**Finding the pressure at which Al2PN (P3m1) reaches a target lattice parameter a**

The question addressed here is the pressure needed for the lattice parameter a of Al2PN (P3m1) to reach 3.4184 Å within 0.0060 Å. It is answered by r2SCAN calculations run in VASP 6.6.1. Calculations are available only at 0, 5, 10 and 15 GPa.

At 0 GPa, the starting point, the value is 3.4627 Å.
So far the value is too high. It is known that pressure usually shortens the lattice parameters. The next run accordingly used 10 GPa and obtained 3.3737 Å.
A straight line through the previous two results crosses the target at about 5.0 GPa. Taking the nearest available setting, 5 GPa, yields 3.4151 Å.
This satisfies the tolerance around the target 3.4184 Å, and the search concludes after three runs.

The table below lists all runs described above in the order in which they were carried out.

| pressure (GPa) | a (Å) |
|---|---|
| 0 | 3.4627 |
| 10 | 3.3737 |
| 5 | 3.4151 |